# Matching a wanted shear modulus among crystals that contain scandium

Using PET-MAD-S 1.6 in UPET, we calculate the shear modulus of 11 crystals that contain scandium one by one until one reaches 131 GPa within 4 GPa. The formation energy of each candidate is known from earlier calculations:

```
candidate   structure  formation energy (eV/atom)
Sc2GeS           R-3m                       -1.52
YSc4GaN6         Cmmm                       -1.76
YSc2AlGaN5         Cm                       -1.51
Sc3GaN4          R-3m                       -1.71
YScAlInN4          Pm                       -1.28
YSc4InN6         C2/m                       -1.78
Sc3AlN4         Pm-3m                       -1.93
YSc4InN6         Cmmm                       -1.76
Y3ScGa2N6          Cm                       -1.37
Y2ScInN4         C2/m                       -1.53
ScTaP2           P3m1                       -1.19
```

The choice is guided by earlier results for crystals that contain scandium: there, a higher formation energy mostly means a lower shear modulus. The first calculation, for YSc4InN6 (Cmmm), gives 136 GPa. The result is above the target, so the next candidate has a higher formation energy. Sc3GaN4, at -1.71 eV/atom, gives 131 GPa. This crystal fits the target within tolerance, so the search stops here.